Among 12 crystals that contain arsenic, a crystal with an effective hole mass of 0.085 mₑ, within 0.010 mₑ, was sought. The effective hole mass was calculated for one candidate at a time with PBEsol in Quantum ESPRESSO.

The table below lists the minimum direct gap of each candidate as known from earlier calculations.

| candidate | structure | minimum direct gap (eV) |
|---|---|---|
| Al6AsP5 | P-4m2 | 1.4 |
| Al2GaSb2As | Imm2 | 0.5 |
| Al4As3P | Cm | 1.7 |
| Al4Sb3As | P-4m2 | 0.8 |
| Al2Ga2SbAs2P | Aem2 | 0.7 |
| Sr3AsCl3 | Pm-3m | 1.5 |
| Al3Ga2Sb4As | Imm2 | 0.5 |
| Al3InAs4 | Pm | 1.1 |
| ZnSiSbAs | I2_12_12_1 | 0.3 |
| Al2GaAs3 | I-4m2 | 1.2 |
| In7AsP6 | Cm | 0.4 |
| B5As2P3 | R3m | 2.6 |

Earlier results for crystals that contain arsenic show that those with a larger minimum direct gap mostly have a larger effective hole mass. This trend guided the choice of candidates. Starting with B5As2P3, the effective hole mass comes out as 0.261 mₑ. To lower the result, a candidate with a smaller minimum direct gap was selected: Al6AsP5, with 1.4 eV. It gives 0.334 mₑ. Against the rule of thumb, Al6AsP5 lies further from the target. Other factors than the minimum direct gap evidently matter. The search continues. Since the value exceeds the target, ZnSiSbAs was taken next because of its smaller minimum direct gap of 0.3 eV. The result is 0.093 mₑ. This crystal meets the criterion, and the search stops here.